### Selection of crystals of two elements by Debye temperature

Starting from 12 crystals of two elements, candidates were calculated one by one with PET-MAD-S 1.6 in UPET to find one with a Debye temperature of 198 K, within 10 K. The table below lists the mean nearest-neighbour distance of the candidates, taken from earlier calculations.

| candidate | mean nearest-neighbour distance (Å) |
|---|---|
| InAg7 (Fm-3m) | 2.9396 |
| NbN (rock salt) | 2.2098 |
| AuSn (R-3m) | 2.8604 |
| TaN (wurtzite) | 1.9669 |
| NbCu5 (P6_322) | 2.5578 |
| NbW (CsCl type) | 2.8075 |
| TiAg3 (Imm2) | 2.7965 |
| GaAs (zinc blende) | 2.4565 |
| CaCd (CsCl type) | 3.3006 |
| NbZn2 (cubic Laves) | 2.6478 |
| Al2Pd (antifluorite) | 2.5620 |
| La3Pb7 (Cmmm) | 3.3560 |

Earlier results for crystals of two elements showed that those with a larger mean nearest-neighbour distance mostly had a lower Debye temperature. This guided the choice of candidates.

The search started from NbW, which gave 268 K.

The result was above the target, and the next candidate was chosen with a larger mean nearest-neighbour distance. This was InAg7 (2.9396 Å), which gave 203 K.

This was the crystal that had been looked for, and the search ended after two runs.